The aim is to find, by calculation with MEAM in LAMMPS 22 Jul 2025, the biaxial strain in the (111) plane for which the density of Ir (fcc) equals 22.315 g/cm³ within 0.040 g/cm³. Calculations are available at -0.75, 0, +0.75 and +1.5 % and at no other settings.

The search opens with a run at -0.75 %, which gives 22.801 g/cm³.

So far the result is too high. It is known that stretching a crystal usually lowers its density, and this points the search toward +0.75 %. The value there is 22.302 g/cm³. Here the result agrees with the target of 22.315 g/cm³ to within the tolerance, and the search closes after two runs.